Calculations with SevenNet-l3i5 in SevenNet 0.13.0 are used, one candidate at a time, to find which of 9 crystals of three elements has an elastic constant C33 of 106 GPa to within 10 GPa. The table below lists the volume per atom of each candidate, taken from earlier calculations.

| candidate | structure | volume per atom (Å³) |
|---|---|---|
| PdPtSi | P-62m | 14.75 |
| VAl3O6 | R-3 | 9.25 |
| ZrW2Si2 | I4/mmm | 17.28 |
| Pd3Bi2O2 | R-3m | 18.99 |
| LiTlCo2 | P6_3/mmc | 14.81 |
| TaNbN2 | P4/mmm | 10.90 |
| Al3Ni2Rh | P-3m1 | 12.66 |
| PtRhRu2 | I4/mmm | 14.46 |
| Si2Sn3C3 | P3m1 | 16.80 |

For crystals of three elements, earlier results indicate that a larger volume per atom usually comes with a lower elastic constant C33. The search uses this as a guide. The first candidate is VAl3O6, with an elastic constant C33 of 375 GPa. Next comes LiTlCo2, chosen for its larger volume per atom of 14.81 Å³ because the last result was too high, and it yields 259 GPa. The result is too high, so the next candidate should have a larger volume per atom: Pd3Bi2O2, at 18.99 Å³, which gives 107 GPa. With this result inside the tolerance, the search among crystals ends after three runs.